Searching among crystals that contain sulfur for a given volume per atom

This search looked for a crystal among 13 crystals that contain sulfur with a volume per atom of 19.096 Å³, within 0.400 Å³. The volume per atom was computed one candidate at a time, with MACE-MPA-0 in MACE.

The following table lists the candidates with their mean atomic mass, which did not need to be calculated.

```
candidate      structure  mean atomic mass (u)
FeAsS             P2_1/c                  54.3
LaCu2PS2          I4/mmm                  60.2
LaNbS4            I4_1/a                  60.0
MgSnTeS           P4/mmm                  75.7
LiHS              Pmc2_1                  13.3
Zn4SeS3            P-43m                  54.6
Mg3Zn3TeSe3S2         Pm                  58.1
Cd2SnPb2S5           R3m                  91.8
FeTeS             P2_1/c                  71.8
Cu2HgPbSeS3           Cm                  88.8
BaPdS3          P6_3/mmc                  68.0
CaMgSO               R3m                  28.1
TiS             wurtzite                  40.0
```

Since earlier results for crystals that contain sulfur mostly paired a higher mean atomic mass with a larger volume per atom, this was used to decide which candidate to try. I started with Zn4SeS3, which gave 21.054 Å³. To bring the value down, a candidate with a lower mean atomic mass was needed. The choice was TiS, at 40.0 u, and its result was 19.025 Å³. Since this was close enough to 19.096 Å³, this crystal was the one looked for and the search ended after two runs.